The aim is the biaxial strain in the (110) plane at which SiGe (zinc blende) has a density of 4.040 g/cm³, within 0.010 g/cm³. Runs with PBEsol in VASP are used to find it. The available settings are limited to -1.6, -0.8, 0, +0.8 and +1.6 %.

The search starts at 0 %, which gives 3.938 g/cm³.
So far the value was too low. The next setting, −0.8 %, lies on the side indicated by the fact that stretching a crystal usually lowers its density. Its result was 3.986 g/cm³.
A straight line through the last two runs reaches the target at about −1.70 %. The nearest available setting, −1.6 %, gives 4.034 g/cm³.
This meets the target of 4.040 g/cm³ within the tolerance, and the search stops after three runs.